We seek, among 12 crystals of space group Ibam, a crystal with a lattice parameter c of 7.045 Å. A deviation of 0.060 Å is accepted. Each candidate is calculated separately with PBE, using CP2K 2026.2. The table gives the mean atomic mass of each candidate. These values are known in advance.

| candidate | mean atomic mass (u) |
|---|---|
| Sr2HgP2 | 88 |
| Rb2MnTe2 | 96 |
| Sr2ZnP2 | 61 |
| K2ZnTe2 | 80 |
| Ba2SI2 | 112 |
| Sr2I2O | 89 |
| K2MnTe2 | 78 |
| Sr2CdP2 | 70 |
| Rb2MnS2 | 58 |
| Ba2SeI2 | 121 |
| Rb2MnSe2 | 77 |
| ZnSiO3 | 28 |

The choice is guided by a trend. For crystals of space group Ibam, those with a higher mean atomic mass mostly show a larger lattice parameter c.

First, ZnSiO3 is calculated. Its lattice parameter c is 5.554 Å.

The result lies below the target. We therefore turn to a crystal with a higher mean atomic mass: K2MnTe2, at 78 u. Its value is 7.011 Å.

With this result the target is met. The search ends here.